Which of 10 sheets that contain bromine has an electron affinity of 4.6 eV, within 0.1 eV? The electron affinity is determined for one candidate at a time with GPAW 26.7.0 using PBE+D3(BJ). As a starting point, the mean nearest-neighbour distance of every candidate is available from earlier calculations, and these values are given in the following table.

| candidate | form | mean nearest-neighbour distance (Å) |
|---|---|---|
| TiPbBr6 | single layer | 2.590 |
| TiBrN | 2 layers | 2.201 |
| InBrO | single layer | 2.330 |
| SbBr3 | 4 layers | 2.825 |
| NbAlBr2N2 | 2 layers | 2.189 |
| MoTe4Br | single layer | 2.772 |
| ZrBrN | parallel, Br over N | 2.386 |
| LiCuBr2 | single layer | 2.497 |
| MgCdBr2Cl2 | single layer | 2.600 |
| CdBr2 | single layer | 2.797 |

Earlier results for sheets that contain bromine point to a common trend: where the mean nearest-neighbour distance is larger, the electron affinity is mostly smaller. This relation guided the choice of candidates.

Calculated first, TiBrN has an electron affinity of 5.6 eV. The value lies above the target, which points to a candidate whose mean nearest-neighbour distance is larger. For LiCuBr2, with 2.497 Å, the result is 3.1 eV. Joining the last two results by a straight line suggests a mean nearest-neighbour distance near 2.319 Å. The nearest remaining candidate is InBrO, with 2.330 Å, for which the result is 4.8 eV. The linear estimate points to a mean nearest-neighbour distance of about 2.350 Å, and among the crystals still available ZrBrN, at 2.386 Å, lies closest. It gives 4.6 eV. After four runs, ZrBrN is found to meet the target, with 4.6 eV.